# Finding the share of S replaced by Se that gives NbCu3S4 (P-43m) a target electronic permittivity

The task was to determine at which share of S replaced by Se NbCu3S4 (P-43m) has an electronic permittivity of 7.30 to within 0.05. I answered it with PBE runs in the unnamed code. I can only run calculations at the following settings: 0, 25, 50, 75 and 100 %.

At 25 %, the first result was 6.62. The value is below the target. To find the direction, I tried 75 %, which gave 7.10. From a straight line through the last two runs I expected the target near 96 %. The run at 100 %, the nearest setting, gave 7.32. The result lies within the tolerance of the target, so no further runs are needed.

For reference, I collect every run from this section below, in the order they were carried out.

| share replaced (%) | electronic relative permittivity |
|---|---|
| 25 | 6.62 |
| 75 | 7.10 |
| 100 | 7.32 |